For Ta2NbCN2 (Imm2), the strain normal to the plane depends on the biaxial strain in the (001) plane. The aim is a strain normal to the plane of 1.32 %, within 0.20 %. We calculate it with PET-OMat-S in UPET 0.3.1. Runs are possible at -2, -1, +1 and +2 %, and at no other setting.

The first setting is +2 %. It gives -1.66 %. So far the result is too low. It is known that a crystal that is stretched in a plane usually gets thinner across it. The search therefore moves to -1 %. The value there is 0.81 %.

The last two runs define a straight line. It meets the target at roughly -1.6 %. The closest setting available is -2 %, with a result of 1.64 %. Neither -2 % nor -1 % gives a result within the tolerance, although the target of 1.32 % lies between them. No other setting lies in between. The closest result is 1.64 %, from -2 %. A straight line between the two points meets the target near -1.6 %.